Question: which of 8 crystals of space group I-4 has a minimum direct gap of 1.35 eV, within 0.20 eV? The minimum direct gap is calculated for one candidate at a time with WC in GPAW 26.7.0. Candidates and their formation energy from prior calculations:

```
candidate    formation energy (eV/atom)
CdCuAgSiSe4                       −0.33
BNO4                              −0.82
Al4Sb2AsP                         −0.31
Ga4Sb2AsP                         −0.22
BAsO4                             −1.70
LiIn2AgS4                         −0.69
CaIn2Te4                          −0.57
InCu2BSe4                         −0.25
```

For crystals of space group I-4, formation energy and minimum direct gap have mostly moved in opposite directions in earlier results: a higher formation energy, a smaller minimum direct gap. Candidates are picked accordingly.

First run on CdCuAgSiSe4: 0.21 eV.

Being below the target, this result points to a crystal with a lower formation energy. LiIn2AgS4, whose formation energy is −0.69 eV/atom, gives 1.19 eV.

Search complete after two runs: LiIn2AgS4, with 1.19 eV.